At which biaxial strain in the (010) plane does the mean nearest-neighbour distance of TaNbAsP (Imm2) reach 2.510 Å, within 0.002 Å? PBEsol calculations in GPAW 26.7.0 are used to find out. Only -3.6, -2.4, -1.2 and 0 % can be used as settings for the runs.

We start at 0 % and obtain 2.541 Å. The value so far is too high. Since stretching a crystal usually moves its atoms apart, the next run uses -1.2 %, which gives 2.529 Å. A straight line through the two latest results crosses the target at roughly -3.1 %. With -3.6 % as the nearest available setting, the run gives 2.509 Å. The tolerance is met, and the search concludes.